## Effective hole mass across a set of crystals that contain indium

We search 8 crystals that contain indium for an effective hole mass of 0.68 mₑ, within 0.05 mₑ, calculating one candidate at a time with PBE+D3(BJ) in CP2K. Before these calculations, all structures had been relaxed with r2SCAN. Earlier calculations give the minimum direct gap for every candidate, as shown in the following table.

| candidate | structure | minimum direct gap (eV) |
|---|---|---|
| NaSrIn3P4 | P-43m | 0.31 |
| Al2In3Sb5 | C2 | 0.35 |
| MgAlInO4 | Imma | 2.67 |
| LiInTe2 | I-42d | 1.39 |
| LiInSe2 | I-42d | 1.63 |
| InBr3 | R-3c | 1.17 |
| In2Ge2O7 | Fd-3m | 1.51 |
| LiInS2 | I-42d | 2.21 |

Since earlier results for crystals that contain indium mostly pair a larger minimum direct gap with a larger effective hole mass, the candidates are chosen accordingly. The search begins with NaSrIn3P4. Its effective hole mass is 0.16 mₑ. The result falls short of the target. The next candidate therefore has a larger minimum direct gap: InBr3 (1.17 eV), which gives 0.66 mₑ. This result lies within the tolerance, so this crystal is the one looked for.